Which of 10 crystals of space group R-3 has a longitudinal speed of sound of 4.536 km/s, within 0.060 km/s? I calculate the longitudinal speed of sound with SevenNet-l3i5 in SevenNet, one candidate at a time.

The following list shows the mean atomic mass of all candidates, which is available before the search begins.

\begin{tabular}{lr}
\hline
candidate & mean atomic mass (u) \\
\hline
Na2TaNbO6 & 42 \\
NiPt3As8 & 104 \\
SnPbBi2O6 & 84 \\
La2AlBiO6 & 61 \\
La2TiPbO6 & 63 \\
Li8GeO6 & 15 \\
HfMnO3 & 56 \\
La2ZrPbO6 & 67 \\
AlGaS3 & 39 \\
La2HfPbO6 & 76 \\
\hline
\end{tabular}

Among crystals of space group R-3, a higher mean atomic mass mostly goes with a lower longitudinal speed of sound, as earlier results show. This tells me which candidate to try.

The first candidate is Na2TaNbO6. Its longitudinal speed of sound comes out as 5.998 km/s.

Too high, so the next candidate should have a higher mean atomic mass. I pick La2HfPbO6, with 76 u, which gives 4.436 km/s.

If I draw a straight line through the last two results, the target falls at a mean atomic mass of about 74 u. The closest remaining candidate is La2ZrPbO6, at 67 u, and it yields 4.575 km/s.

This candidate is the one I wanted, found after three runs.